## Crystals that contain cobalt screened for longitudinal speed of sound

The task is to identify which of 15 crystals that contain cobalt has a longitudinal speed of sound within 0.10 km/s of 6.13 km/s, calculating the longitudinal speed of sound with MACE-MPA-0 in MACE for one candidate at a time.

The table below lists the mean nearest-neighbour distance of every candidate, taken from earlier calculations.

| candidate | structure | mean nearest-neighbour distance (Å) |
|---|---|---|
| HfCo3Si4 | Pm | 2.35 |
| VCoSi | half-Heusler | 2.37 |
| Hf2Co3Si3Ge | Amm2 | 2.44 |
| Co3NiSiGe | Pm | 2.34 |
| Co2CuAg | P4mm | 2.50 |
| CoGe | CsCl type | 2.49 |
| CoNiPd | P3m1 | 2.51 |
| FeCoB | Ima2 | 2.12 |
| CoAg3 | P-6m2 | 2.78 |
| Co3Tc | Cu3Au type | 2.54 |
| Co2NiCu | P-6m2 | 2.48 |
| TaNb2AlCo8 | Cm | 2.48 |
| Ti2Co7Mo4 | R3m | 2.47 |
| CoNi2Ru2Si10 | R3m | 2.35 |
| GaFe3Co4 | P4/mmm | 2.47 |

Among crystals that contain cobalt, a larger mean nearest-neighbour distance has mostly gone with a lower longitudinal speed of sound in earlier results, and the search uses this as a guide.

Candidate 1, Ti2Co7Mo4, yields 5.86 km/s. To bring the value up, Hf2Co3Si3Ge is chosen for its smaller mean nearest-neighbour distance of 2.44 Å. It yields 5.12 km/s. Contrary to the rule of thumb, Hf2Co3Si3Ge lies further from the target than the previous candidate. The mean nearest-neighbour distance evidently does not decide the outcome alone, and the search goes on. Since the value is below the target, the next candidate has a smaller mean nearest-neighbour distance: Co3NiSiGe at 2.34 Å, giving 6.17 km/s. The search therefore ends: this is the crystal sought.